The goal is a band gap of 0.704 eV for W4Se3S5 (Pm), within 0.006 eV, by adjusting the biaxial strain in the (001) plane. The runs below were done with LDA in GPAW. All structures used here come from an earlier relaxation with PBE+D3(BJ). Only the following settings can be run: -1, -0.5, 0, +0.5 and +1 %.

The first calculation is at 0 % and yields 0.812 eV. That is too high, and from one run alone it is not clear which way to go, so a second run is made at +0.5 %. It gives 0.803 eV.

The change was in the right direction, only too small. Continuing to +1 % gives 0.701 eV. This result is close enough to 0.704 eV, and the search ends after three runs. Between the runs, an interpolation gives about +0.985 % as the setting for exactly 0.704 eV.